This record covers a search among 10 crystals of space group P2_1 for a band gap of 2.2 eV within 0.2 eV. The band gap of each candidate was calculated individually, using revTPSS in VASP. Structural relaxation had been done separately, with PBEsol.

The table below gives the known mean atomic mass for every candidate.

| candidate | mean atomic mass (u) |
|---|---|
| Pt2Bi3P | 175 |
| WMoO6 | 47 |
| SiGeN2O | 29 |
| CoPdSi2 | 55 |
| CoIrSi2 | 77 |
| Na3PSe2S2 | 40 |
| Pt2Bi3Sb | 190 |
| AlInBN3 | 32 |
| Na3AsSe2S2 | 46 |
| SiO2 | 20 |

The choice was guided by earlier results for crystals of space group P2_1, among which a higher mean atomic mass mostly went with a smaller band gap.

SiGeN2O was calculated first. Its band gap came out at 3.9 eV.

With the result too high, the search moved to a higher mean atomic mass: CoIrSi2 (77 u), which gave 0.0 eV.

A straight line through the last two results put the target at a mean atomic mass of about 50 u. Of the remaining candidates, WMoO6 came nearest (47 u) and gave 1.3 eV.

To bring the value up, a lower mean atomic mass was needed. AlInBN3, at 32 u, was calculated and returned 2.3 eV.

The result met the target of 2.2 eV within the tolerance, so this was the crystal being sought.